Calculations at the LDA (VWN) level with FLEUR were used to find the biaxial strain in the (001) plane for which the band gap of Na2Li3F5 (I4/mmm) equals 6.88 eV to within 0.04 eV. The crystal structures had been relaxed beforehand with PBEsol. No runs are possible at settings other than -3, -1.5, 0, +1.5 and +3 %.

The search was started at 0 %, where 6.71 eV was found. As the result fell short of the target and one run does not indicate the direction, a second calculation was performed at +3 %, yielding 6.37 eV.

The target is reached at about -1.5 % according to a straight line through the last two results. At -1.5 %, the closest available setting, 6.89 eV was found. The target of 6.88 eV is thus met within the tolerance, and the search was concluded after three runs.